The aim here is to find the uniaxial strain along z at which TiC (rock salt) attains a volume per atom of 9.48 Å³, to within 0.05 Å³. The answer comes from calculations with PBEsol, run in the unnamed plane-wave code. Calculations are available only at the following settings: -4.51, -0.52, 0, +3.59 and +5.53 %.

Starting at -0.52 % gives a value of 9.84 Å³. It is well established that stretching a crystal usually gives it more volume. As the current result was too high, the setting -4.51 % was the sensible next choice, and it returned 9.45 Å³. This meets the target within the tolerance, and two runs were needed in all. Interpolation suggests that the precise value of 9.48 Å³ lies at around -4.203 %.